Solution sheet: biaxial strain in the (001) plane and the density of Pd (fcc)

For Pd (fcc), the density should be 12.168 g/cm³, within 0.005 g/cm³. Which biaxial strain in the (001) plane gives this? PBEsol calculations in SIESTA are used to find out. We can run the calculation at 0, +0.75, +1.5 and +2.25 % only.

First run: +1.5 %. Result: 12.095 g/cm³.

The value so far is too low. We know that stretching a crystal usually lowers its density. So the next setting is 0 %. It gives 12.168 g/cm³. That is close enough. The search took two runs.